### A crystal with a given band gap among crystals that contain gallium

We search 12 crystals that contain gallium for a band gap of 0.87 eV, within 0.10 eV. Each candidate is calculated in turn with r2SCANh in VASP. Structures were taken from an earlier relaxation with PBE. The table below gives the known mean atomic mass for each candidate.

\begin{tabular}{lr}
\hline
candidate & mean atomic mass (u) \\
\hline
Sc2AlGaO6 (R3) & 28.3 \\
Ga2InSbAs2 (P3m1) & 87.6 \\
Ga2AsP (P3m1) & 61.3 \\
LuGaO3 (R32) & 58.5 \\
AlGa2Sb3 (P6\_3mc) & 88.6 \\
AlGa4InSb6 (Cm) & 95.9 \\
AlGa2InO6 (R3) & 37.7 \\
AlGaIn2O6 (R3) & 42.2 \\
AlGaIn2As4 (Pm) & 78.3 \\
GaBiO3 (R3c) & 65.3 \\
Ga4PN3 (P-43m) & 44.0 \\
ScGaBi2O6 (R3) & 62.9 \\
\hline
\end{tabular}

Earlier results for crystals that contain gallium show that those with a higher mean atomic mass mostly have a smaller band gap. This guides the choice. First candidate: Sc2AlGaO6. Result: 5.90 eV. Too high. Next is Ga2InSbAs2, whose mean atomic mass is higher at 87.6 u. The result is 0.23 eV. Drawing a straight line through the last two results gives a mean atomic mass near 80.9 u. Next is AlGaIn2As4, with 78.3 u. It gives 0.83 eV. This crystal matches the target. No further candidates are needed.